The volume per atom of BaSrHf2O6 (Cmcm) is to reach 14.279 Å³, within 0.020 Å³, by a suitable choice of share of Hf replaced by Zr. Calculations with r2SCAN in VASP find it. Only the settings 0, 25, 50, 75 and 100 % can be used for runs.

Run 1, at 0 %, gives 14.045 Å³. An end setting was used first and its value is too low. Only one side is left to search, and 50 % comes next, with 14.236 Å³.

Not far enough yet. The next run, further along at 100 %, gives 14.430 Å³. The target lies between the results at 50 % and 100 %, so 75 %, between the two, comes next. It gives 14.332 Å³. Between 50 % and 75 % the result passes 14.279 Å³, but no available setting lies within the tolerance. Best: 50 %, giving 14.236 Å³. A straight line through the two results gives about 61 % for 14.279 Å³.